**Finding the biaxial strain in the (10-10) plane that gives Zn5TeSe2S2 (R3m) a set mean nearest-neighbour distance**

Goal: a mean nearest-neighbour distance of 2.413 Å ± 0.001 Å for Zn5TeSe2S2 (R3m), by varying the biaxial strain in the (10-10) plane. Calculations: PET-MAD-S 1.6, UPET. The calculations can be run at 0, +0.8, +1.6 and +2.4 % and at no other setting.

Start at 0 %, which gives 2.402 Å.

So far the value is too low, and stretching a crystal usually moves its atoms apart. This points to +1.6 %, giving 2.413 Å.

This lies within the tolerance. Done after two runs.